For Ba2TiSnO6 (P4/mmm), the pressure is sought at which the volume per atom equals 12.883 Å³ to within 0.030 Å³. Each run uses LDA in SIESTA 5.4.2. The available settings are limited to 0, 2.5, 5 and 10 GPa.

We start at 0 GPa, which gives 13.037 Å³. So far the value is too high. The next setting, 5 GPa, is chosen on the side indicated by the fact that pressure lowers the volume per atom, and it gives 12.702 Å³. The last two runs, joined by a straight line, point to about 2.3 GPa. At 2.5 GPa, the nearest available setting, the result is 12.867 Å³. The target value 12.883 Å³ is reached within the tolerance, which ends the search.